Among 12 crystals that contain magnesium, a crystal with a maximum zone-centre phonon frequency without LO shift of 615.95 cm⁻¹ within 20.00 cm⁻¹ is sought. The maximum zone-centre phonon frequency without LO shift is obtained for one candidate after another from SevenNet-0 calculations in SevenNet 0.13.0.

The table below lists the volume per atom of each candidate, as known from earlier calculations.

```
candidate    structure  volume per atom (Å³)
SrLi2MgP2O8        P-3                11.072
Mg6ZnO7         I4/mmm                 9.720
MgZnBr4           Cmmm                28.805
MgCdNF            P3m1                15.830
Cs3MgBr5        I4/mcm                42.664
RbNaMgF4        P4/mmm                17.595
MgCuO2          Pmn2_1                12.006
MgZrAl2O6       P4/mmm                 9.800
Mg2SiGeN4           Pc                11.434
Mg2TiCrO6       P4/mmm                11.095
MgZnGa4N4F4      F-43m                12.451
MgZr2PbO6         Pmm2                14.923
```

For crystals that contain magnesium, earlier results indicate that the maximum zone-centre phonon frequency without LO shift is mostly lower where the volume per atom is larger. This trend is used to select the next candidate.

For SrLi2MgP2O8, the first candidate, the calculated maximum zone-centre phonon frequency without LO shift is 1051.64 cm⁻¹.

Since the result exceeds the target, the next candidate should have a larger volume per atom. This is MgZnBr4 (28.805 Å³), which gives 276.70 cm⁻¹.

A linear estimate from the last two results places the target near a volume per atom of 21.042 Å³. The closest remaining candidate is RbNaMgF4, at 17.595 Å³. Its result is 486.20 cm⁻¹.

A straight line through the last two results puts the target at a volume per atom of about 10.652 Å³. Of the remaining candidates, Mg2TiCrO6 comes nearest (11.095 Å³), and it gives 697.16 cm⁻¹.

Drawing a straight line through the two most recent results gives a volume per atom of roughly 13.597 Å³. Among those left, MgZnGa4N4F4 (12.451 Å³) is nearest and yields 609.56 cm⁻¹.

The search is therefore complete, with this crystal as the result after five runs.